The aim is to find, among 10 crystals of space group I-4, one with a band gap of 1.53 eV to within 0.05 eV. Each candidate was calculated in turn with PBEsol in VASP. From earlier calculations, the candidates have the following volumes per atom:

```
candidate   volume per atom (Å³)
ZnGa2Te4                   29.59
ZnAgPO4                    13.48
ZnCd2HgTe4                 32.60
Si9C                       17.58
GaInHgTe4                  32.63
InCu2BTe4                  25.25
CdGePbTe4                  35.85
Cu2GePbS4                  21.21
AlGaHgTe4                  31.56
BaMo2PbO8                  15.50
```

Earlier results for crystals of space group I-4 suggest that the band gap is mostly smaller where the volume per atom is larger, and the search uses this as a guide.

For Si9C, the first candidate, the band gap is 0.65 eV. That is too low, so next is a crystal with a smaller volume per atom: ZnAgPO4, at 13.48 Å³. It gives 1.50 eV. So this is the one, and the search is complete after two runs.